At which pressure does the band gap of YScAlN3 (Imm2) come to 0.331 eV, within 0.006 eV? We answer this with LDA (VWN) calculations in FLEUR MaX-R8.1. The crystal structures had been relaxed with PBEsol before these calculations. Calculations are available only at 0, 4, 8 and 12 GPa.

The first run, at 0 GPa, gives 0.457 eV.

The first run sat at the edge of the available settings and exceeded the target. The search therefore moved inward to 4 GPa, where the result was 0.415 eV.

A straight line through the two most recent points meets the target near 12.0 GPa. The run at 12 GPa, the nearest possible setting, yields 0.335 eV.

With this, the search for 0.331 eV is complete after three runs.